### Worked example: which biaxial strain in the (0001) plane yields the wanted density for Ga2In3Sb5 (R3m)

We want the biaxial strain in the (0001) plane at which Ga2In3Sb5 (R3m) has a density of 5.80 g/cm³. A deviation of up to 0.01 g/cm³ is acceptable. The calculations use PBEsol in VASP 6.6.1. Only the settings -3, -2, -1 and 0 % are available for the calculations.

Step 1: run at 0 %. The value is 5.63 g/cm³. Physics helps here: stretching a crystal usually lowers its density. The current value is too low. So we move to -1 %. Its result is 5.71 g/cm³. A linear estimate from the last two runs gives about -2.1 %. The nearest setting we can use is -2 %. There the value is 5.79 g/cm³. The result agrees with the target 5.80 g/cm³ within the tolerance. We stop after three runs.